Identifying a crystal with a target band gap among crystals that contain barium

We sought, among 14 crystals that contain barium, a crystal with a band gap of 4.32 eV to within 0.20 eV. Candidates were calculated one after another with revPBE using Quantum ESPRESSO. Prior to these calculations, the geometries were relaxed with PBEsol.

For all candidates, the mean atomic mass is known in advance, as listed below.

| candidate | structure | mean atomic mass (u) |
|---|---|---|
| Ba2NiWO6 | Fm-3m | 61 |
| Ba2ZrHfO6 | P4/mmm | 64 |
| BaGe2PbO6 | P4/mmm | 59 |
| Ba2NiWS6 | Fm-3m | 71 |
| BaAl2SnO6 | R32 | 41 |
| BaSr2TiMoO8 | R3m | 45 |
| BaTi2PbO6 | P4mm | 54 |
| BaSrZr2O6 | Amm2 | 50 |
| Ba2CaWO6 | I4/m | 59 |
| BaHfAl2O6 | R32 | 47 |
| Ba3TiMoO8 | R3m | 53 |
| Ba2SrTiMoO8 | R3m | 49 |
| BaAlBO3F2 | P-62c | 33 |
| BaAlGaO3F2 | P-62c | 40 |

For crystals that contain barium, earlier results indicate that the band gap is mostly smaller where the mean atomic mass is higher. The search made use of this relation. The first candidate, BaHfAl2O6, gives a band gap of 3.42 eV. Since the result is too low, BaAl2SnO6, whose mean atomic mass is lower at 41 u, was calculated next, giving 0.43 eV. The result for BaAl2SnO6 runs counter to the rule of thumb, and the mean atomic mass therefore cannot be the only consideration. With the value below the target, the search moved to BaAlBO3F2, a crystal with a lower mean atomic mass (33 u), which gives 6.71 eV. Linear estimation from the two most recent results points to a mean atomic mass of about 36 u. Among the remaining crystals, BaAlGaO3F2, with 40 u, is closest and gave 4.33 eV. This agrees with the target of 4.32 eV within the tolerance, so this crystal is the one sought, identified after four runs.